# A crystal with the wanted density among crystals that contain gold

We search 10 crystals that contain gold for one with a density of 10.4 g/cm³, give or take 0.3 g/cm³, running RPBE in VASP for one candidate at a time. For guidance we list the known mean atomic mass of each candidate:

```
candidate,mean atomic mass (u)
SrAuSi3 (I4mm),74
FeAu (R-3m),126
Al2Au (antifluorite),84
AuSn (NiAs type),158
BeAu (rock salt),103
Cu3Au (Cu3Au type),97
Au2Pb (cubic Laves),200
CuAu (R-3m),130
In2Au (antifluorite),142
AuW (zinc blende),190
```

Earlier results for crystals that contain gold show that those with a higher mean atomic mass mostly have a higher density. This guides the choice of candidates. The calculation for In2Au, our first pick, gives 9.1 g/cm³. We need a higher value and turn to AuW, with a higher mean atomic mass of 190 u. It returns 12.6 g/cm³. We fit a straight line to the last two results and find a mean atomic mass of about 160 u. Among the rest, AuSn (158 u) is nearest. It gives 10.6 g/cm³. That matches 10.4 g/cm³, and the search ends with this crystal after three runs.